Using r2SCAN in the unnamed code, we calculated the band gap of one candidate at a time, looking among 9 crystals that contain zinc for a value of 1.570 eV within 0.100 eV. The mean nearest-neighbour distance of each candidate was already known from earlier calculations and is listed below.

\begin{tabular}{lrr}
\hline
candidate & structure & mean nearest-neighbour distance (Å) \\
\hline
TiZnCu2Se2S2 & Ama2 & 2.322 \\
Zn2InAgSe4 & Cm & 2.484 \\
Zn3P2 & Ia-3 & 2.357 \\
Mg2ZnC3N6 & C2/m & 1.465 \\
ZnAgF3 & cubic perovskite & 2.157 \\
TiZnTeC & R3m & 2.128 \\
ZnBeGe2N4 & I-4 & 1.842 \\
Zn3Mo & Cu3Au type & 2.705 \\
ZnCd2C3N6 & C2/m & 1.497 \\
\hline
\end{tabular}

Earlier data on crystals that contain zinc showed a larger mean nearest-neighbour distance mostly paired with a smaller band gap. The next candidate was chosen with this in mind. The first candidate was Mg2ZnC3N6, whose band gap came out as 3.451 eV. Since the last result was too high, a candidate with a larger mean nearest-neighbour distance was taken. For TiZnTeC (2.128 Å), 0.178 eV was obtained. According to a straight line through the two latest points, the target corresponded to a mean nearest-neighbour distance near 1.846 Å. We chose ZnBeGe2N4, whose mean nearest-neighbour distance of 1.842 Å came closest, and obtained 2.905 eV. After three runs, the search was stopped. The results gathered and the guiding rule placed the mean nearest-neighbour distance of the wanted crystal between 1.842 Å and 2.128 Å, but no remaining candidate had a value there. Of the crystals computed, ZnBeGe2N4 came closest, with 2.905 eV.